Calculations with HSE06@PBE in GPAW were used to find which of 10 films that contain oxygen has an ionisation energy of 6.55 eV, within 0.10 eV. We calculated one candidate at a time. The crystal structures had been relaxed beforehand with a different method, PBE. Earlier calculations provide the band gap for every candidate. These values are given in the following table.

```
candidate       crystal structure                     film  band gap (eV)
MgBeO2(11-20)                P3m1                    9.1 Å          5.091
BaSrO2(11-20)                   –   8 Å, Ba at the surface          3.026
TaAlO4(110)                  C2/m                    7.2 Å          5.901
Mg2ZnO3(010)                 C2/m                    9.1 Å          3.127
BaO(110)                rock salt                   11.9 Å          2.837
RbAlO2(100)                Pna2_1                    8.5 Å          3.739
NaLaSeO(11-20)                R3m                    6.0 Å          2.642
Al2CO(11-20)                P-6m2                    6.9 Å          3.227
MgSn2O3(010)               P2_1/m                    6.0 Å          2.401
Hf5Se2O8(001)                   –  13 Å, Se at the surface          3.363
```

Earlier results for films that contain oxygen show that those with a larger band gap mostly have a higher ionisation energy. This trend guides the choice of candidates.

MgBeO2(11-20) was calculated first and gave an ionisation energy of 6.73 eV. Since the value was above the target, we chose a crystal with a smaller band gap. The choice was Hf5Se2O8(001), at 3.363 eV, which gave 6.80 eV. The result for Hf5Se2O8(001) moved away from the target, against the rule of thumb. So the band gap is not all that counts. With the result above the target, we turned to Mg2ZnO3(010), whose band gap of 3.127 eV is smaller. It yielded 6.53 eV. It is therefore the crystal that was looked for. The search required three runs.